We ask at which biaxial strain in its plane the mean nearest-neighbour distance of SnBiSbTe4 (single layer) reaches 3.074 Å, within 0.002 Å, and answer this with MACE-MPA-0 calculations in MACE. Runs are available at -3, -1.5, 0, +1.5 and +3 % and at no other settings.

Our first calculation was done at -1.5 %. It yields 3.084 Å. The value so far is too high. Since stretching a crystal usually moves its atoms apart, the next run moved to -3 %, which gave 3.073 Å. That result lies within the tolerance, and no further runs were needed. The search took two runs in total.